### Setting the density of FeNi5O6 (C2/m) by means of the biaxial strain in the (001) plane

This section determines the biaxial strain in the (001) plane at which FeNi5O6 (C2/m) has a density of 6.35 g/cm³, to within 0.01 g/cm³, using PBE calculations in the unnamed code. I could run the calculations only at the following settings: -1, 0, +1 and +2 %.

A first run at 0 % resulted in 6.44 g/cm³.

It is known that stretching a crystal usually lowers its density. Because the current value was too high, this pointed to +1 % as the next setting, and the run there gave 6.39 g/cm³.

A linear estimate from the last two results puts the target near +1.8 %. I used the closest available setting, +2 %, which gave 6.33 g/cm³.

This search found no suitable setting. For the neighbouring settings +1 % and +2 %, the results lie on either side of 6.35 g/cm³, each outside the tolerance. I take +2 %, at 6.33 g/cm³, as the closest, and linear interpolation suggests about +1.7 %.